The question was which of 11 crystals of space group P6/mmm had a Debye temperature of 458.4 K, within 10.0 K. The Debye temperature was calculated for one candidate at a time with PET-MAD-S 1.6 in UPET.

The volume per atom of each candidate, known from earlier calculations, was as follows.

| candidate | volume per atom (Å³) |
|---|---|
| HfAl2 | 17.435 |
| ThLaRu6B4 | 13.551 |
| LiGa2 | 16.715 |
| BaBi2 | 40.114 |
| SrCaPt10 | 18.395 |
| WS2O | 22.302 |
| NaAlGa3 | 19.446 |
| WS3 | 27.090 |
| Li2La | 26.538 |
| MoO3 | 14.894 |
| SrHg2 | 28.688 |

Earlier results for crystals of space group P6/mmm showed that those with a larger volume per atom mostly had a lower Debye temperature, and this guided the choice of candidates. For the first candidate, SrCaPt10, the result was 276.2 K. Too low. The search moved to a smaller volume per atom and chose ThLaRu6B4, at 13.551 Å³, which gave 454.2 K. This crystal matched the target of 458.4 K, and the search was ended after two runs.